The question is at which strain along [11-20] under uniaxial stress the volume per atom of C (R-3m) reaches 8.999 Å³, within 0.008 Å³. Calculations with rVV10 in VASP 6.6.1 answer it. Runs are possible only at the following settings: -1, -0.5, 0, +0.5 and +1 %.

The search starts at 0 %. The result is 9.042 Å³. The last result was too high. It follows from physics that stretching a crystal usually gives it more volume. The search accordingly proceeds to -1 %. The run gives 8.959 Å³. By a straight line through the last two points, the target lies near -0.52 %. -0.5 % is the nearest setting available. It yields 9.000 Å³. This matches the target of 8.999 Å³ closely enough. The search ends.